### Finding the share of O replaced by S that gives Li3AlGa2O6 (C2/m) a wanted band gap

At which share of O replaced by S does the band gap of Li3AlGa2O6 (C2/m) reach 4.1 eV, within 0.2 eV? We answer this with PBE0@PBE calculations in GPAW. The crystal structures were relaxed beforehand with another method, PBEsol. The choice is limited to 0, 16.7, 50, 83.3 and 100 %, the only settings at which runs can be made.

A first run at 0 % gives 7.0 eV. The first result, taken at an end of the range, was too high. That leaves settings on one side only, so we go on with 16.7 %, which yields 5.2 eV.

The step helped but was too short. Continuing to 50 % gives 4.2 eV. This is within the tolerance, so the search stops here.